**Selection of a candidate from crystals that contain antimony on the basis of volume per atom**

Which of 14 crystals that contain antimony has a volume per atom of 15.831 Å³ within 0.600 Å³? To answer this, candidates were calculated one after another using PBEsol+D3 as implemented in SIESTA.

For all candidates, the mean atomic mass is available beforehand, as listed below.

| candidate | structure | mean atomic mass (u) |
|---|---|---|
| Al2InSb3 | P3m1 | 89.01 |
| Ba2BiSbO6 | Fm-3m | 70.14 |
| In4SbAs3 | Amm2 | 100.73 |
| CuSbN2 | I-42d | 53.33 |
| Ga4SbAs4P | Cm | 73.13 |
| AlIn4SbAs2P2 | C2 | 81.98 |
| KSbO3 | R-3 | 41.77 |
| In6Sb2As3P | Pmm2 | 99.02 |
| BiSbSe3 | R3m | 113.53 |
| In4SbAsP2 | P-4m2 | 89.74 |
| Al4SbAsP2 | R3m | 45.82 |
| Ga6SbAs2P3 | Cm | 65.24 |
| Al3SbAsP | P3m1 | 51.43 |
| InAlSb2 | R3m | 96.33 |

The choice of the next candidate draws on earlier results for crystals that contain antimony, in which a higher mean atomic mass was mostly accompanied by a larger volume per atom.

We began with Ga4SbAs4P, obtaining a volume per atom of 23.809 Å³. As the result exceeds the target, we turned to KSbO3, whose mean atomic mass is lower (41.77 u). The calculated value is 15.596 Å³. The search thus ends with this crystal, whose value agrees with the target of 15.831 Å³ within the tolerance.